**Finding the pressure that gives Ag (fcc) a chosen elastic constant C12**

Our task is to find the pressure that brings the elastic constant C12 of Ag (fcc) to 138.5 GPa, within 2.0 GPa. Each trial is a calculation with PBEsol, run in VASP. Runs can only be made at 0, 3, 6 and 9 GPa.

The search begins at 0 GPa, and this run gives 106.7 GPa.
The opening run, at one extreme of the settings, fell short of the target. Because of this, only settings on one side are left. We try 6 GPa next and obtain 137.8 GPa.
We are now within the tolerance, and the search is complete.